**Which of the crystals that contain palladium has the desired formation energy?**

Which of 12 crystals that contain palladium has a formation energy of -0.255 eV/atom, within 0.030 eV/atom? To find out, the formation energy is calculated for one candidate at a time with N12 in VASP 6.6.1.

From earlier calculations, we know the volume per atom of each candidate. The values are collected in the table below.

```
candidate           volume per atom (Å³)
BaPdO3 (P6_3/mmc)                   14.6
InNiCuPd (Pmmm)                     14.1
NiCuPdSb (Pmmm)                     14.2
InCuPd2 (I4/mmm)                    15.2
SrPdGe3 (I4mm)                      20.0
SrPdTe (I4_1md)                     26.4
BaPdS3 (P6_3/mmc)                   22.3
BaPdTe (I4_1md)                     28.6
TiNbPd14 (Cmmm)                     14.9
NiCuPdSn (Pmmm)                     14.1
BaPdSe3 (P6_3/mmc)                  25.1
CaPdTe (I4_1md)                     24.3
```

Among crystals that contain palladium, a larger volume per atom has mostly gone together with a lower formation energy in earlier results, and the search uses this to decide which candidate to try.

1. Our first calculation is for BaPdO3, and it returns a formation energy of -1.386 eV/atom.
2. The result falls short of the target. We therefore choose InNiCuPd, with its smaller volume per atom of 14.1 Å³, and the calculation gives -0.273 eV/atom.

This is within the tolerance around the target of -0.255 eV/atom, so the crystal sought has been found.